Calculations with VASP at the PBEsol level are employed to determine the biaxial strain in the (001) plane at which the maximum atomic spin moment of Mn6AlGa (Cmmm) equals 2.655 μB within 0.007 μB. It should be kept in mind that the available settings are limited to 0, +0.8, +1.6 and +2.4 %.

A calculation at 0 % provides the starting value of 2.512 μB.

A value that is too low at the very end of the range leaves only the settings on one side to be tried, and the search accordingly moved to +0.8 %, where the result was 2.559 μB.

A straight line through the last two runs reaches the target at about +2.43 %, and the nearest available setting, +2.4 %, gives 2.658 μB.

Since this meets the target of 2.655 μB within the tolerance, the search ended here, having required three runs in all.